Search over biaxial strain in the (100) plane for a chosen mean nearest-neighbour distance in Ta5NbPtIr (Pmm2)

Search over the biaxial strain in the (100) plane for Ta5NbPtIr (Pmm2), target mean nearest-neighbour distance 2.6597 Å, tolerance 0.0020 Å. Method PBE, program SIESTA. Runs can be set up at -1, 0, +1 and +2 %. Intermediate settings are not possible.

Run 1, at 0 %, gives 2.6500 Å. The value is too low. Stretching a crystal usually moves its atoms apart, so the search moves to +1 %, which gives 2.6610 Å. That meets the target 2.6597 Å within tolerance. Search stopped after two runs.